Which of 16 single layers has a minimum direct gap of 3.137 eV, within 0.100 eV? The minimum direct gap is calculated for one candidate at a time with PBE+D3 in SIESTA. The following values of mean nearest-neighbour distance come from earlier calculations on the candidates.

```json
[
  {"candidate": "GaS", "mean nearest-neighbour distance (Å)": 2.368},
  {"candidate": "Sb4SeS5", "mean nearest-neighbour distance (Å)": 2.743},
  {"candidate": "GaInTe2", "mean nearest-neighbour distance (Å)": 2.719},
  {"candidate": "InBi2SbTe6", "mean nearest-neighbour distance (Å)": 3.053},
  {"candidate": "Sb2TeSeS", "mean nearest-neighbour distance (Å)": 2.897},
  {"candidate": "BiSbTe2Se", "mean nearest-neighbour distance (Å)": 3.015},
  {"candidate": "InAgI4", "mean nearest-neighbour distance (Å)": 2.972},
  {"candidate": "SiS2", "mean nearest-neighbour distance (Å)": 2.163},
  {"candidate": "BiSb3Te3Se3", "mean nearest-neighbour distance (Å)": 2.910},
  {"candidate": "MgCdI4", "mean nearest-neighbour distance (Å)": 2.970},
  {"candidate": "MgCdBr4", "mean nearest-neighbour distance (Å)": 2.732},
  {"candidate": "LaBiS2O", "mean nearest-neighbour distance (Å)": 2.540},
  {"candidate": "SnO", "mean nearest-neighbour distance (Å)": 2.186},
  {"candidate": "Ga2In2Se3S", "mean nearest-neighbour distance (Å)": 2.558},
  {"candidate": "Sb2S3", "mean nearest-neighbour distance (Å)": 2.746},
  {"candidate": "MgCdCl4", "mean nearest-neighbour distance (Å)": 2.569}
]
```

In earlier results for single layers, mean nearest-neighbour distance and minimum direct gap have mostly moved in opposite directions, a larger mean nearest-neighbour distance going with a smaller minimum direct gap. This helps decide which candidate to try.

1. Starting with Sb2S3, the minimum direct gap comes out at 1.081 eV.
2. That is too low, so a crystal with a smaller mean nearest-neighbour distance comes next: SnO, whose mean nearest-neighbour distance is 2.186 Å. It gives 2.665 eV.
3. The result is below the target. The next candidate, SiS2, has a smaller mean nearest-neighbour distance of 2.163 Å and gives 3.313 eV.

The search ended without a match. Judging by the results so far and the rule that guided the search, the wanted crystal should have a mean nearest-neighbour distance between 2.163 Å and 2.186 Å, but none of the untried candidates falls in that range. The closest result was that of SiS2, at 3.313 eV.